Among 9 crystals that contain antimony, a crystal with a maximum zone-centre phonon frequency without LO shift of 641.6 cm⁻¹ (tolerance 10.0 cm⁻¹) was sought. Each candidate was calculated in turn with PBE in VASP 6.6.1.

The table below records the bulk modulus of each candidate, as obtained in earlier calculations.

```
candidate	bulk modulus (GPa)
AlGaBiSb (Pmm2)	41.67
Al4SbAs3 (Pmm2)	61.82
AlB3Sb2P2 (Amm2)	91.75
InBSbP (P3m1)	69.57
NaSbF4 (R-3m)	48.78
Ba2AlSbO6 (P4/mmm)	134.57
AlInSbAs (P3m1)	48.68
AlGaSbP (Pmm2)	59.78
AlSb (wurtzite)	49.50
```

Previous results for crystals that contain antimony had shown that a higher bulk modulus was mostly accompanied by a higher maximum zone-centre phonon frequency without LO shift, and the next pick was based on this.

The first candidate was AlInSbAs, with a maximum zone-centre phonon frequency without LO shift of 289.7 cm⁻¹. Since the value fell short of the target, Ba2AlSbO6 was chosen for its higher bulk modulus of 134.57 GPa. The result was 636.5 cm⁻¹. The result met the target of 641.6 cm⁻¹ within the tolerance, so this was the crystal being sought.